The aim is to find the strain along [001] under uniaxial stress at which BaNaTiBiO6 (F-43m) has a mean nearest-neighbour distance of 2.1398 Å, to within 0.0008 Å. The runs use PET-OMAD-S in UPET. We can only run the calculations at -2, -1, 0, +1 and +2 %.

We start at +1 % and get 2.1479 Å. The value so far is too high. Since stretching a crystal usually moves its atoms apart, we move to 0 %, which gives 2.1478 Å. The step helped but was too small. A run further along, at −1 %, gives 2.1395 Å. The result matches the target within the tolerance, so we stop here. If exactly 2.1398 Å were needed, interpolation between the runs points to about −0.96 %.